### Selecting from crystals that contain scandium by longitudinal speed of sound

Among 9 crystals that contain scandium, which reaches a longitudinal speed of sound of 5.7 km/s to within 0.2 km/s? Calculations with Quantum ESPRESSO 7.5 at the LDA level, one crystal at a time, decide it. The mean nearest-neighbour distance of each candidate is known from earlier calculations and listed below.

| candidate | structure | mean nearest-neighbour distance (Å) |
|---|---|---|
| ScS | rock salt | 2.549 |
| YScGaInN4 | P2/m | 2.254 |
| ScPt | CsCl type | 2.796 |
| YScAlN3 | P3m1 | 2.192 |
| Sc3GaPb | Pm-3m | 2.671 |
| Sc2AlInN4 | P2/m | 2.158 |
| Sc3PbS4 | Pm-3m | 2.657 |
| ScN | zinc blende | 2.078 |
| BaScO2F | P4/mmm | 2.217 |

The choice is guided by earlier results for crystals that contain scandium: where the mean nearest-neighbour distance is larger, the longitudinal speed of sound is mostly lower.

The first candidate is YScAlN3, with a longitudinal speed of sound of 8.7 km/s.

Above the target, hence Sc3GaPb next, whose mean nearest-neighbour distance of 2.671 Å is larger. Result: 4.5 km/s.

By a straight line through the last two results, the target lies at a mean nearest-neighbour distance of about 2.534 Å. The closest remaining crystal, ScS (2.549 Å), gives 7.3 km/s.

A linear estimate from the last two results points to a mean nearest-neighbour distance near 2.619 Å, so we take Sc3PbS4 (2.657 Å), the nearest remaining, and get 5.7 km/s.

The target, 5.7 km/s, is met within tolerance, so the search ends with this crystal after four runs.